The aim is to find the strain along [001] under uniaxial stress at which NbAl3 (I4/mmm) has a mean nearest-neighbour distance of 2.704 Å, within 0.001 Å. Method: SevenNet-0 in SevenNet. The available settings are 0, +1.2, +2.4 and +3.6 %, and no others can be run.

The search starts at +1.2 %, with a result of 2.718 Å.

The value is above the target. With one run the direction is unknown, so a second run follows at +2.4 %. It gives 2.710 Å.

A straight line through the last two runs reaches the target at about +3.3 %. The nearest available setting is +3.6 %, which gives 2.704 Å.

The result lies within the tolerance, so no further run is needed.

Below are the runs in sequence, as described above.

```
strain (%)  mean nearest-neighbour distance (Å)
1.2                                       2.718
2.4                                       2.710
3.6                                       2.704
```